# Setting the maximum atomic spin moment of ReW3Se8 (P-6m2) by strain along [11-20] under uniaxial stress

This section determines the strain along [11-20] under uniaxial stress at which ReW3Se8 (P-6m2) has a maximum atomic spin moment of 0.217 μB, within 0.010 μB, using PBE+D3(BJ) in VASP. Runs are restricted to -0.8, 0, +0.8 and +1.6 %, and no intermediate settings can be computed.

At +1.6 %, the first run gives 0.498 μB.

A value that is too high, from a first run at an extreme setting, leaves settings on one side only. Next in line was +0.8 %, which gave 0.417 μB.

A straight line through the last two runs reaches the target at about -1.18 %. The nearest available setting is -0.8 %, which gives 0.222 μB.

This lies within the tolerance, and the search ends here.